## Ta2Nb3N5 (P-6m2): locating a target strain normal to the plane as a function of biaxial strain in the (0001) plane

This search addresses the biaxial strain in the (0001) plane at which Ta2Nb3N5 (P-6m2) attains a strain normal to the plane of −0.83 % (tolerance 0.09 %), using VASP at the PBEsol level. The accessible settings were limited to -2.4, -1.2, +1.2 and +2.4 %, and no intermediate values were considered.

A value of −0.43 % results from the initial calculation at +1.2 %. The current value was too high. Given that a crystal that is stretched in a plane usually gets thinner across it, a run at +2.4 % was carried out, and −0.83 % was found. The tolerance is therefore satisfied, and the search was completed after two runs.